At which share of Se replaced by Te does the formation energy of Hf2Sn2Se5S3 (Pm) reach -1.026 eV/atom, within 0.010 eV/atom? Calculations with r2SCAN+D3(BJ) in GPAW 26.7.0 answer this. The available settings are 0, 20, 60, 80 and 100 %, and no others.

The first run is at 20 %. It gives -0.979 eV/atom. The value is above the target. The direction is not yet known. A second run at 0 % gives -1.032 eV/atom. That is close enough. The search took two runs. Exactly -1.026 eV/atom would follow at about 2.3 %, by interpolation between the runs.